This search covers 13 crystals that contain sulfur and targets a band gap of 3.96 eV within 0.08 eV. The band gap is calculated for each candidate in turn, with r2SCAN in the unnamed code. From earlier calculations, the candidates have the following values of mean nearest-neighbour distance.

| candidate | mean nearest-neighbour distance (Å) |
|---|---|
| BaTiS3 (cubic perovskite) | 2.610 |
| Sn4TeSeS6 (R3m) | 2.623 |
| Cd5Se2S3 (R3m) | 2.566 |
| Be3CdSeS3 (R3m) | 2.180 |
| Li2PdS2 (Immm) | 2.374 |
| Ga4Te2Se3S (Cm) | 2.414 |
| Rh3Pb2S2 (R-3m) | 2.473 |
| Hg4Te3S (P-43m) | 2.702 |
| Y2Ni3S2 (R-3m) | 2.358 |
| CdSO4 (Pmn2_1) | 1.606 |
| Cd6TeSe2S3 (Cm) | 2.600 |
| Th2P2SeS (P2_1/m) | 2.859 |
| MgHg4S5 (I-4m2) | 2.532 |

For crystals that contain sulfur, earlier results suggest that the band gap is mostly smaller where the mean nearest-neighbour distance is larger, and the search follows this trend. Cd5Se2S3 comes first, and its band gap is 1.16 eV. Since the value falls short, we try CdSO4, whose mean nearest-neighbour distance is smaller at 1.606 Å. It gives 4.00 eV. With this result the crystal meets the target of 3.96 eV, and we stop after two runs.